At which pressure does the volume per atom of InBN2 (R32) reach 12.91 Å³, within 0.09 Å³? We answer this with calculations using rev-vdW-DF2 in Quantum ESPRESSO. Runs are available at 0, 4, 8 and 12 GPa and at no other settings.

A first calculation at 12 GPa yields 11.06 Å³. A value that is too low can be corrected with some basic physics: pressure lowers the volume per atom. So we move to 4 GPa. This gives 12.03 Å³.

Drawing a straight line through the last two results, we expect the target near -3.3 GPa. We run at 0 GPa, the closest setting we can use, and get 12.86 Å³. This result is close enough to the target, so the search stops after three runs.